Searching crystals that contain molybdenum for a chosen minimum direct gap

Among 9 crystals that contain molybdenum, we search for one whose minimum direct gap equals 1.463 eV to within 0.010 eV. Each candidate is calculated in turn with GLLB-SC in GPAW 26.7.0. Before these calculations, the crystal structures had been relaxed with PBE+D3(BJ).

The following table gives the mean atomic mass, already available for all candidates.

```
candidate   structure  mean atomic mass (u)
Mo4Se7S            Cm                  80.7
MoSeS             R3m                  69.0
Mo2Se3S        P2_1/m                  76.8
WMo3S8           Pmm2                  60.7
WMoTeS3          P3m1                  83.9
W2Mo2TeSe7         Pm                 103.3
WMo2Se2S4          Cm                  73.5
Mo2TeSe3       Pmc2_1                  92.7
MoTeSe          P-3m1                 100.8
```

Earlier results for crystals that contain molybdenum show that those with a higher mean atomic mass mostly have a smaller minimum direct gap. This trend guides the choice among the candidates.

A first calculation on Mo4Se7S yields 1.499 eV. This is too high, so a crystal with a higher mean atomic mass is chosen next: WMoTeS3, with a mean atomic mass of 83.9 u. It gives 1.455 eV. That crystal meets the target within the tolerance, so the search concludes here, having taken two runs.